Mean nearest-neighbour distance of Na2SrGeS4 (I-42m) as a function of strain along [001] under uniaxial stress

We want the strain along [001] under uniaxial stress at which Na2SrGeS4 (I-42m) has a mean nearest-neighbour distance of 2.4483 Å, to within 0.0006 Å. The runs below use r2SCAN in GPAW. Keep in mind that the calculations are available at -3, -1.5, 0, +1.5 and +3 % and at no other settings.

We start at 0 %. This gives 2.4515 Å. At this point the result is too high. It is known that stretching a crystal usually moves its atoms apart. Following that, the next run uses -3 %, and the value there is 2.4456 Å. Fitting a straight line to the last two runs gives about -1.6 %. The nearest available setting, -1.5 %, yields 2.4484 Å. The target is met at -1.5 %, with 2.4484 Å.